**Crystals that contain scandium screened for a target formation energy**

The question is this. Which of 14 crystals that contain scandium has a formation energy of −3.3044 eV/atom, within 0.0700 eV/atom? The formation energy is calculated for one candidate at a time, with SevenNet-0+D3(BJ) in SevenNet 0.13.0.

For each candidate, the mean nearest-neighbour distance has already been calculated. We collect these values here.

| candidate | structure | mean nearest-neighbour distance (Å) |
|---|---|---|
| ScTaPb2O6 | P4/mmm | 2.151 |
| ScAlO3 | C2/m | 1.833 |
| ScTaO4 | P2_1 | 2.028 |
| LaScBi2O6 | R3 | 2.200 |
| LaScO3 | I4/mcm | 2.149 |
| Sc2AlGaO6 | Cm | 1.926 |
| Sc2InN3 | Immm | 2.244 |
| Sc2GaInO6 | P-6m2 | 2.044 |
| YSc2AlN4 | I-4m2 | 2.155 |
| BaSc2ZrO6 | P4/mmm | 2.147 |
| Sc2AlGaO6 | R3 | 1.941 |
| ScGaO3 | Cm | 1.950 |
| Sc3AlO6 | R3 | 1.979 |
| Sc4AlN5 | R-3m | 2.182 |

We draw on earlier results for crystals that contain scandium. In these, a larger mean nearest-neighbour distance usually comes with a higher formation energy. The search is guided accordingly. The starting candidate is Sc2AlGaO6 (R3). The value obtained is −3.0717 eV/atom. The value is too high. A smaller mean nearest-neighbour distance is called for, so Sc2AlGaO6 (Cm) comes next (1.926 Å). The result is −3.0130 eV/atom. The rule of thumb fails for Sc2AlGaO6 (Cm). Its result lies further from the target. So the mean nearest-neighbour distance is only a partial guide, and the search continues. Since the value exceeds the target, a crystal with a smaller mean nearest-neighbour distance is chosen next. This is ScAlO3, at 1.833 Å, which gives −3.3704 eV/atom. This is the crystal we were looking for.